## Biaxial strain in the (001) plane as a control parameter for the density of Pt2NCl (P-4m2)

The density of Pt2NCl (P-4m2) was calculated with VASP 6.6.1 at the PBEsol level for several values of the biaxial strain in the (001) plane, until a value of 11.98 g/cm³ was reached within 0.02 g/cm³. Runs can be performed only at the settings -1.6, -0.8, 0, +0.8 and +1.6 %, and no intermediate values are accessible.

At 0 %, a value of 12.15 g/cm³ was obtained.

The value obtained so far was too high. Since stretching a crystal usually lowers its density, the search moved to +1.6 %, which gave 11.97 g/cm³.

This result agrees with the target within the tolerance, so that no further runs were required.

Interpolation between the runs places a value of exactly 11.98 g/cm³ at about +1.511 %.